## Matching a target minimum direct gap within crystals of space group Immm

The search looks among 13 crystals of space group Immm for one with a minimum direct gap of 0.44 eV, to within 0.08 eV. Candidates are calculated one after the other with mBJ in VASP. All structures used here had previously been relaxed with PBEsol.

The mean atomic mass of each candidate is already known and is listed below:

| candidate | mean atomic mass (u) |
|---|---|
| Cs2PtS2 | 105.00 |
| Sc2InN3 | 41.13 |
| SnPb2TeS2 | 120.80 |
| Sc2GaN3 | 33.61 |
| Al2InN3 | 35.13 |
| Al2BN3 | 17.80 |
| Si2GeSnO8 | 31.29 |
| Mg3Zn2S5 | 36.40 |
| Al2GaN3 | 27.62 |
| K2PtS2 | 67.48 |
| Rb2PtS2 | 86.03 |
| SiGe2SnO8 | 35.00 |
| Sc2AlN3 | 26.49 |

Earlier results for crystals of space group Immm show that those with a higher mean atomic mass mostly have a smaller minimum direct gap. This guides the choice of the next candidate.

The first candidate is Al2GaN3, with a minimum direct gap of 4.15 eV. Too high, so SnPb2TeS2 is tried next, with a higher mean atomic mass of 120.80 u. Its result is 0.39 eV. With this result the target is met, and the search among the crystals is complete.